Finding the biaxial strain in the (0001) plane at which SiO2 (P3_221) reaches a chosen band gap

The aim here is to find the biaxial strain in the (0001) plane at which the band gap of SiO2 (P3_221) reaches 5.894 eV, within 0.010 eV. This is done with calculations using PBE in ABINIT. A separate method, PBEsol, was used to relax the crystal structures before these calculations were made. It should be kept in mind that runs are possible only at -2, -1, 0, +1 and +2 %.

The value at 0 %, the first setting tried, is 5.846 eV. This is too low, and one run alone does not show which way to go, so a second run is made at +1 %. It gives 5.794 eV. Drawing a straight line through the last two results puts the target at about -0.9 %. The closest available setting is -1 %, and there the value is 5.898 eV. With this value inside the tolerance, the search is finished.

For reference, the runs described so far are summarised below in the order in which they were done.

```
strain (%)  band gap (eV)
0                   5.846
1                   5.794
-1                  5.898
```